We have 11 crystals of space group P-3m1 and want one whose bulk modulus is 56 GPa, plus or minus 8 GPa. One candidate at a time, we calculate it with PET-MAD-S 1.6 in UPET 0.3.1.

So before starting, here is the mean nearest-neighbour distance of each candidate, as found in earlier calculations.

```
candidate,mean nearest-neighbour distance (Å)
Zr3Mo3C2N4,2.2574
TaMo2N3,2.1910
CaCd2Sb2,2.9463
LiAl2Cu,2.4728
Mg3P2,2.5837
Ba3HfSn2O9,2.2403
Re2MoO9,1.8632
Ba3ZrSn2O9,2.2424
Ti6CN5,2.1207
Ba3TiSn2O9,2.1891
CaCd2As2,2.7755
```

So for crystals of space group P-3m1, the earlier results suggest a rule: when the mean nearest-neighbour distance is larger, the bulk modulus is mostly lower. We use that to pick candidates.

For the first run we take Ba3TiSn2O9 and get 160 GPa.

Since that's too high, we look for a larger mean nearest-neighbour distance. For Mg3P2 the mean nearest-neighbour distance is 2.5837 Å, and the result is 66 GPa.

Too high. We go to a larger mean nearest-neighbour distance and take CaCd2As2, whose mean nearest-neighbour distance is 2.7755 Å. That gives 52 GPa.

So this crystal is the match, and the search ends after three runs.